We sought, among 13 crystals of two elements, a crystal with a minimum direct gap of 1.942 eV, within 0.200 eV. The minimum direct gap was calculated for one candidate at a time with HSE06@PBE in GPAW 26.7.0. The crystal structures had previously been relaxed with PBEsol.

For all candidates, the mean atomic mass is available beforehand, as listed below.

```
candidate     structure  mean atomic mass (u)
Rb2O       antifluorite                    62
Ga2O3              R-3c                    37
Y2O3              P-3m1                    45
RbO            P6_3/mmc                    51
Nb2O5            I4/mmm                    38
MgSe          NiAs type                    52
Si4Sn              C2/m                    46
Al2O3               R3m                    20
CdS         zinc blende                    72
BeO         zinc blende                    13
Si2Ge             P-3m1                    43
RuSe2              Pa-3                    86
BeS3            P-42_1m                    26
```

For crystals of two elements, earlier calculations indicate that the minimum direct gap is mostly smaller where the mean atomic mass is higher. This relation informed the order in which candidates were examined.

The calculation for RuSe2, the first candidate, gives 1.109 eV. As the result falls short of the target, we turned to CdS, whose mean atomic mass is lower (72 u). The calculated value is 2.037 eV. The search thus ends with this crystal, whose value agrees with the target of 1.942 eV within the tolerance.